Biaxial strain in the (001) plane and the isotopically pure lattice thermal conductivity at 300 K of MgS (rock salt)

Question: at which biaxial strain in the (001) plane does the isotopically pure lattice thermal conductivity at 300 K of MgS (rock salt) reach 23 W/(m K), within 1 W/(m K)? Calculations with PET-OMAD-S in UPET answer it. The set of possible settings is fixed. It consists of -3, -1.5, 0, +1.5 and +3 %.

The search begins at -3 %, with a result of 26 W/(m K). A value that is too high at an end setting leaves one direction open. The search takes that direction. 0 % gives 18 W/(m K).

From the last two runs, a straight line puts the target at about -1.9 %. At -1.5 % the value is 21 W/(m K). No setting reaches 23 W/(m K) within the tolerance. The two neighbouring settings -3 % and -1.5 % give results on either side of it. Of these, -1.5 % is closer, with 21 W/(m K). Drawing a straight line between the results gives roughly -2.1 %.

The table lists all runs described above, in the order they were made.

| strain (%) | lattice thermal conductivity at 300 K, single isotopes (W/(m K)) |
|---|---|
| -3 | 26 |
| 0 | 18 |
| -1.5 | 21 |